Identifying a crystal with the required transverse speed of sound among crystals that contain cadmium

Among 11 crystals that contain cadmium, which one has a transverse speed of sound of 2.506 km/s, to within 0.040 km/s? Candidates are calculated one after the other with PBEsol in VASP.

Each candidate is listed below together with its mean atomic mass, which is already known.

```
candidate,structure,mean atomic mass (u)
Mg2CdSeS2,Cmc2_1,51
Cd2TeSe,P-4m2,108
AlInCdO4,R3m,45
Cd3CoO4,Pm-3m,58
ZrCdO3,R3c,50
Be3Cd3Se5S,P3m1,66
CdPb3S4,R-3m,108
Cd4SO3,Pm-3m,66
Li4Zn3CdAs4,P-43m,53
InCd2CuS4,I-42m,66
MgCd3O4,Pm-3m,53
```

For crystals that contain cadmium, previous results indicate that the transverse speed of sound is mostly lower where the mean atomic mass is higher. The next candidate is chosen on this basis.

1. The search begins with Cd3CoO4. Its transverse speed of sound is calculated to be 2.370 km/s.
2. The value lies below the target. The search therefore moves to Mg2CdSeS2, whose mean atomic mass of 51 u is lower, and obtains 2.180 km/s.
3. The result for Mg2CdSeS2 moved away from the target, contrary to the rule of thumb, which shows that the mean atomic mass is not the only factor. The search continues. As the result is too low, a candidate with a lower mean atomic mass is taken next. For AlInCdO4 (45 u), the calculation gives 2.526 km/s.

This crystal meets the criterion, and no further candidates need to be examined.